Finding a crystal with a chosen density among crystals with the wurtzite structure

The aim is to find which of 8 crystals with the wurtzite structure has a density of 6.573 g/cm³ to within 0.100 g/cm³. Candidates are taken one at a time and calculated with BEEF-vdW in VASP. The mean atomic mass is known beforehand for all candidates and is given in the following table.

```
candidate  mean atomic mass (u)
InN                        64.4
InAs                       94.9
GaN                        41.9
BS                         21.4
GaSb                       95.7
GaP                        50.3
AlN                        20.5
ZnTe                       96.5
```

Earlier results suggest a useful rule for crystals with the wurtzite structure: those with a higher mean atomic mass mostly have a higher density. The search followed this rule.

The search begins with GaN. Its density is 5.852 g/cm³. The last result falls short, so we go to InN, where the mean atomic mass is higher (64.4 u). The calculation gives 6.554 g/cm³. This is within the tolerance of the target value, so this crystal is the one we wanted and no further candidates need to be checked.